# Target longitudinal speed of sound search in crystals of space group R-3m

Which of 12 crystals of space group R-3m has a longitudinal speed of sound of 4.323 km/s, within 0.200 km/s? The longitudinal speed of sound is calculated with PET-OMAD-S in UPET 0.3.1, one candidate at a time.

Known values of mean atomic mass for the candidates are as follows.

| candidate | mean atomic mass (u) |
|---|---|
| YTlTe2 | 137 |
| YTlS2 | 89 |
| Mg7Te6Se | 72 |
| Ca2SbI | 82 |
| ZnB12C2 | 15 |
| Al4CuPt | 61 |
| CaZrBi2 | 137 |
| MgCdSe2 | 74 |
| YTlSe2 | 113 |
| YAlN2 | 36 |
| Hf2AsC | 111 |
| Ta2MoB6 | 58 |

Earlier results for crystals of space group R-3m show that those with a higher mean atomic mass mostly have a lower longitudinal speed of sound. This guides the choice.

Starting with Al4CuPt gives 5.167 km/s.

That is too high, so a crystal with a higher mean atomic mass is next: Mg7Te6Se, whose mean atomic mass is 72 u. It gives 4.340 km/s.

The search ends here, after two runs: this crystal meets the target, 4.323 km/s.